We want to know at which pressure the density of NaCrSe2 (C2/m) reaches 4.797 g/cm³, within 0.010 g/cm³. We answer this with PBE calculations in VASP. Runs are available at 0, 1, 2 and 3 GPa and at no other settings.

A first calculation at 0 GPa returns 4.610 g/cm³. The value obtained so far is too low. Since pressure raises the density, the next run uses 2 GPa, which gives 4.791 g/cm³. This is within the tolerance, so the search is complete.